# Screening crystals that contain magnesium for a given effective hole mass

We search 16 crystals that contain magnesium for an effective hole mass of 0.853 mₑ, within 0.060 mₑ, calculating one candidate after another with LDA as implemented in CP2K. Before these calculations, all structures were relaxed with PBEsol. Earlier calculations give the minimum direct gap of each candidate, as listed below.

| candidate | structure | minimum direct gap (eV) |
|---|---|---|
| Mg2ZnHgS4 | Cm | 1.162 |
| CaMg2Sb2 | P-3m1 | 1.274 |
| Mg4Zn3O7 | R-3m | 2.652 |
| Mg4ZnCdO6 | P-3m1 | 2.033 |
| MgZn4O5 | R3m | 0.878 |
| Mg3CdO4 | Cm | 1.389 |
| La2MgO4 | I4/mmm | 2.455 |
| MgAl4CdO8 | F-43m | 3.523 |
| Mg2Ge2N3Cl3 | R3 | 1.730 |
| MgZn4Hg3S8 | Pm | 0.538 |
| MgZnSe2 | R3m | 1.399 |
| MgZn3O4 | P3m1 | 1.031 |
| Mg2Hg3Te5 | Imm2 | 0.315 |
| Mg2Zn3O5 | I-4m2 | 1.286 |
| Mg3SeS2 | P31m | 2.727 |
| MgZn5Te3S3 | P3m1 | 0.322 |

Earlier results for crystals that contain magnesium show that those with a larger minimum direct gap mostly have a larger effective hole mass, which helps guide the choice here.

Our first calculation, for MgZn3O4, yields 0.752 mₑ.

Since the result is below the target, the next candidate should have a larger minimum direct gap. We pick Mg2ZnHgS4 (1.162 eV), which gives 0.764 mₑ.

That is too low, so we turn to a crystal with a larger minimum direct gap: Mg2Zn3O5, whose minimum direct gap is 1.286 eV. It gives 0.833 mₑ.

This is the crystal we were looking for, so the search stops here.